**Which of the crystals of space group I4_1/amd has the wanted formation energy**

The question was which of 10 crystals of space group I4_1/amd had a formation energy of -1.432 eV/atom, within 0.090 eV/atom. I calculated the formation energy for one candidate at a time with PBE in CP2K.

Earlier calculations had given the mean nearest-neighbour distance for every candidate, listed below.

```
candidate  mean nearest-neighbour distance (Å)
NaLaO2                                    2.45
BaAg4N2                                   2.30
CaWO4                                     1.88
HfTiSe4                                   2.42
YAsO4                                     1.83
LuVSe4                                    2.38
TcO2                                      2.00
YPO4                                      1.69
BaLi4N2                                   2.13
GeO2                                      1.89
```

I relied on a trend seen in earlier results for crystals of space group I4_1/amd: a larger mean nearest-neighbour distance mostly came with a higher formation energy.

My first pick was YAsO4, with a result of -2.234 eV/atom. The result was below the target, so the next candidate needed a larger mean nearest-neighbour distance. I chose TcO2 (2.00 Å), which gave -1.162 eV/atom. From a linear estimate based on the last two results, the target corresponded to a mean nearest-neighbour distance of roughly 1.96 Å. The closest remaining candidate was GeO2, at 1.89 Å, which gave -1.427 eV/atom. The result was within the tolerance, so the search among the crystals ended here after three runs.